The question was which of 8 crystals of space group P3m1 has a maximum zone-centre phonon frequency without LO shift of 312.8 cm⁻¹, to within 10.0 cm⁻¹. I calculated the maximum zone-centre phonon frequency without LO shift for one candidate at a time with MACE-MPA-0+D3(BJ) in MACE 0.3.16. The table below gives the bulk modulus for each candidate, taken from earlier calculations.

| candidate | bulk modulus (GPa) |
|---|---|
| TiSnSe2S2 | 32.8 |
| MgZnCd2S4 | 60.5 |
| MgZnO2 | 135.2 |
| MgZnCd2Te4 | 41.9 |
| MgZnCd2Se4 | 48.2 |
| Ga3In5S8 | 26.1 |
| MgZnCd2O4 | 102.2 |
| BiSbTe2 | 40.2 |

For crystals of space group P3m1, previous results suggest that where the bulk modulus is higher, the maximum zone-centre phonon frequency without LO shift is mostly higher too. I let that guide the search.

The first candidate was MgZnCd2O4, with a maximum zone-centre phonon frequency without LO shift of 560.6 cm⁻¹. Being above the target, this pointed towards a lower bulk modulus, so I took Ga3In5S8 next, with a bulk modulus of 26.1 GPa, and got 316.9 cm⁻¹. This crystal fits the target, so no further candidates needed checking.